Using PBE+D3(BJ) in SIESTA, I went through 10 crystals that contain fluorine one at a time to find one with a bulk modulus of 37 GPa, allowing 1 GPa. I started from the mean nearest-neighbour distance values that earlier calculations had produced for the candidates:

| candidate | structure | mean nearest-neighbour distance (Å) |
|---|---|---|
| K2MgH2F2 | I4/mmm | 2.206 |
| Li2SnF6 | P-31m | 2.009 |
| CaPbF4 | R-3m | 2.415 |
| Cs2CdCl2F2 | I4/mmm | 2.491 |
| K4IF3 | Pm-3m | 3.049 |
| KAgSnF6 | F-43m | 2.190 |
| BaLiTeF | P4/nmm | 2.719 |
| KAgGeF6 | F-43m | 2.049 |
| Cs2CdF4 | I4/mmm | 2.447 |
| KAgSiF6 | F-43m | 1.944 |

Earlier results for crystals that contain fluorine showed that those with a larger mean nearest-neighbour distance mostly had a lower bulk modulus, so I used that to guide the choice.

My first pick was K2MgH2F2, with a result of 35 GPa.

That was too low, so I took a crystal with a smaller mean nearest-neighbour distance next: KAgSnF6, with a mean nearest-neighbour distance of 2.190 Å. It gave 37 GPa.

That matched the target of 37 GPa within the tolerance, which made this crystal the answer.